Task: find the biaxial strain in the (0001) plane at which the density of ZrSnSe2S2 (P3m1) reaches 4.934 g/cm³, within 0.020 g/cm³. Calculations use rev-vdW-DF2 in VASP. Results can be obtained only for -2.4, -1.2, 0, +1.2 and +2.4 %.

Run 1 at -2.4 % gives 5.108 g/cm³. It is known that stretching a crystal usually lowers its density. The value is too high, so 0 % is the next setting. It gives 4.937 g/cm³. That meets the target of 4.934 g/cm³ within the tolerance. No further runs are needed.